## Setting the uniaxial stress of CaRuO3 (Pnma) by means of strain along [100] under uniaxial stress

This section looks for the strain along [100] under uniaxial stress that gives CaRuO3 (Pnma) a uniaxial stress of 1.7 GPa, within 0.2 GPa. All runs use CHGNet 0.3.0 in the chgnet package. Calculations are available only at -1.6, -0.8, +0.8 and +1.6 %.

Run 1 is at −1.6 % and gives −1.6 GPa. A result that is too low calls for a change of setting. The change is chosen because more stretching needs more tensile stress. −0.8 % is taken next. It yields −0.8 GPa. A linear estimate gives about +1.70 %. The run is made at +1.6 %, as close as the settings allow. The result is 1.8 GPa. The result matches the target of 1.7 GPa within the tolerance. No further run is needed.

Below, each run appears as one row. The rows follow the order in which the runs were made.

| strain (%) | uniaxial stress (GPa) |
|---|---|
| −1.6 | −1.6 |
| −0.8 | −0.8 |
| 1.6 | 1.8 |